We want to find the biaxial strain in the (0001) plane at which the band gap of TiSiC2 (P3m1) reaches 1.38 eV, within 0.01 eV. To answer this, we run calculations with r2SCAN in GPAW. For this question, the available settings are -1, 0, +1 and +2 %, and we cannot compute any values in between.

The first run, at −1 %, gives 1.32 eV. I start at one end of the range, and the result falls short. This leaves settings on one side only. With 0 %, the value becomes 1.38 eV. This lies within the tolerance of the target, so the search ends after two runs.